We want a crystal among 11 point defects in crystals that contain indium whose defect formation energy is 1.77 eV to within 0.20 eV. Each candidate is calculated separately with PBEsol in CP2K. From earlier calculations, the candidates have the following outward shifts of the neighbours:

```
candidate	crystal structure	defect	mean outward shift of neighbours (Å)
AlInP2	P-4m2	In vacancy, −1% biaxial strain in the (001) plane, cell of 31 atoms	-0.3
In2Ni	antifluorite	In vacancy, cell of 23 atoms	0.1
Zr4AlInN2	P-6m2	Al-on-In antisite, −2% biaxial strain in the (0001) plane, cell of 32 atoms	0.0
InTlSb4	P6/mmm	In-on-Tl antisite, cell of 36 atoms	0.0
Sc2GaInO6	P-3m1	Ga-on-Sc antisite, cell of 30 atoms	-0.1
Al3Ga2InAs6	Cm	In-on-Al antisite (site 3 of 3), cell of 24 atoms	0.1
Al2GaInN4	I-4	Ga-on-In antisite, cell of 32 atoms	-0.1
InCu7O4	C2/m	Cu vacancy (site 2 of 4), cell of 23 atoms	0.1
InAgPt3O8	R3m	O vacancy (site 4 of 4), cell of 25 atoms	-0.2
GaIn2AsP2	P3m1	P vacancy (next to 3 Ga and 1 In), cell of 23 atoms	-0.2
In2SeS	Pmn2_1	In vacancy (next to 1 In and 3 Se), cell of 31 atoms	-0.4
```

The choice follows a trend from earlier results for point defects in crystals that contain indium: where the outward shift of the neighbours is larger, the defect formation energy is mostly lower.

The In vacancy in AlInP2 is calculated first and gives 3.85 eV. This is too high, so the next candidate has a larger outward shift of the neighbours: the Ga-on-Sc antisite in Sc2GaInO6, at -0.1 Å. It gives 3.87 eV. The Ga-on-Sc antisite in Sc2GaInO6 goes against the rule of thumb, since its result lies further from the target. The outward shift of the neighbours alone does not decide the outcome. To bring the value down, the next choice has a larger outward shift of the neighbours: the In vacancy in In2Ni, with 0.1 Å, giving 1.86 eV. This is the crystal the search was looking for. It took three runs.